Biaxial strain in the (001) plane as a means of setting the density of WMoS4 (Pm)

Using MACE 0.3.16 with MACE-MPA-0+D3(BJ), we determine the biaxial strain in the (001) plane at which the density of WMoS4 (Pm) comes to 6.24 g/cm³, allowing a tolerance of 0.01 g/cm³. Runs are limited to 0, +0.75, +1.5 and +2.25 %, and no intermediate settings are available.

A first calculation is made at 0 % and gives 6.39 g/cm³. So far the value is too high. It is known that stretching a crystal usually lowers its density. The search therefore moves to +1.5 %, which gives 6.24 g/cm³. The result is within the tolerance of the target value, so no further runs are needed.